Goal: the biaxial strain in the (11-20) plane at which the density of ZnTe (wurtzite) reaches 5.54 g/cm³, within 0.02 g/cm³. Calculations with PBEsol in GPAW answer this. Calculations can be run at -3, -1.5, 0, +1.5 and +3 % and at no other settings.

Run 1 at 0 % gives 5.78 g/cm³. So far the result is too high, and stretching a crystal usually lowers its density. The search therefore moves to +3 %, giving 5.55 g/cm³. This is within tolerance of the target, so the search ends.